We want the biaxial strain in the (11-20) plane at which the in-plane stress of AuPd (R-3m) reaches −4.1 GPa, within 0.7 GPa. PBEsol calculations in VASP 6.6.1 answer this. Only a fixed set of settings is available: -3, -1.5, +1.5 and +3 %.

We start at +3 %. The result is 7.7 GPa. Our current result is too high. Because more stretching needs more tensile stress, we choose −1.5 % next. That run gives −3.7 GPa. This lies within the tolerance of the target, so the search ends.